**Screening oxygen vacancies by defect formation energy**

Among 10 oxygen vacancies, we seek one with a defect formation energy of 7.236 eV, allowing a deviation of 0.100 eV. Each candidate is calculated separately with r2SCAN, using VASP.

For each candidate, the maximum shift of a host atom is already available from earlier calculations and is collected in the table that follows.

| candidate | crystal structure | defect | max. shift of a host atom (Å) |
|---|---|---|---|
| Sr2TiTaO6 | P4/mmm | O vacancy (next to 1 Ta and 1 Ti), cell of 29 atoms | 0.14 |
| MgV2O6 | C2/m | O vacancy (2-fold site), cell of 26 atoms | 0.37 |
| Cr2CoO4 | spinel | O vacancy, cell of 27 atoms | 0.17 |
| Zr3SiO8 | P-43m | O vacancy (4-fold site), cell of 47 atoms | 0.17 |
| LaP3O9 | C222_1 | O vacancy (site 4 of 5), cell of 25 atoms | 0.28 |
| Mg3CuO4 | Pm-3m | O vacancy (next to 6 Mg), cell of 31 atoms | 0.07 |
| NaMgBO3 | C2/c | O vacancy (5-fold site), cell of 35 atoms | 0.18 |
| MgTiO3 | C2/m | O vacancy (5-fold site), cell of 29 atoms | 0.07 |
| Mg2BiSb3O12 | Cmm2 | O vacancy (site 2 of 6), cell of 35 atoms | 0.25 |
| Sr2TiNbO6 | P4/mmm | O vacancy (next to 2 Ti), cell of 29 atoms | 0.11 |

The choice of candidates followed a trend seen in earlier results for oxygen vacancies, where a larger maximum shift of a host atom mostly comes with a lower defect formation energy. The search starts with the O vacancy in LaP3O9, whose defect formation energy comes out at 4.665 eV. Since the value lies below the target, the search moves to a smaller maximum shift of a host atom and takes the O vacancy in Mg3CuO4 (0.07 Å), which yields 7.274 eV. This crystal is therefore the one the search was looking for, found after two runs.